I have 12 crystals that contain titanium to choose from and want one with a density of states near the Fermi level of 0.327 states/eV per atom, within 0.050 states/eV per atom. The density of states near the Fermi level is calculated with PBE in Quantum ESPRESSO, candidate by candidate.

I start from the volume per atom of each candidate, known from earlier calculations:

| candidate | structure | volume per atom (Å³) |
|---|---|---|
| Ti3Nb | I4/mmm | 17.55 |
| TiNbN2 | P3m1 | 12.69 |
| TiAl3 | Cu3Au type | 15.74 |
| Ti2ZnN2 | P4mm | 15.15 |
| TiNb3N4 | P-6m2 | 10.66 |
| Ti3Sb | Pm-3n | 17.78 |
| TiSn | P-3m1 | 24.44 |
| Hf2TiC3 | P-3m1 | 11.81 |
| MgTiHg6 | P-6m2 | 21.69 |
| TiTaPtRu | Pmmm | 15.75 |
| TiSi2 | Fddd | 14.18 |
| TiMoGe2 | P-6m2 | 16.13 |

Within crystals that contain titanium, the earlier data show that a larger volume per atom usually means a higher density of states near the Fermi level. This guides which crystal I look at next.

I start with TiNbN2, whose density of states near the Fermi level comes out as 0.705 states/eV per atom. Too high, so the next candidate should have a smaller volume per atom. I pick TiNb3N4, with 10.66 Å³, which gives 0.350 states/eV per atom. That matches the target of 0.327 states/eV per atom, and I stop after two runs.